Setting the mean nearest-neighbour distance of ZnTe (zinc blende) by varying the share of Te replaced by S

The share of Te replaced by S at which the mean nearest-neighbour distance of ZnTe (zinc blende) reaches 2.48 Å, within 0.02 Å, is sought by calculations with PBEsol in SIESTA 5.4.2. Calculations are available for 0, 25, 50, 75 and 100 % only.

Starting at 50 %, a value of 2.44 Å is obtained.

With the value too low and only one run available, the direction is unknown. A second run is therefore made at 0 %, giving 2.65 Å.

The target lies between the results at 0 % and 50 %, so 25 %, which lies between them, is tried next. It gives 2.49 Å.

This is within the tolerance, and the search is ended.

An interpolation between the runs gives about 30.0 % as the setting for exactly 2.48 Å.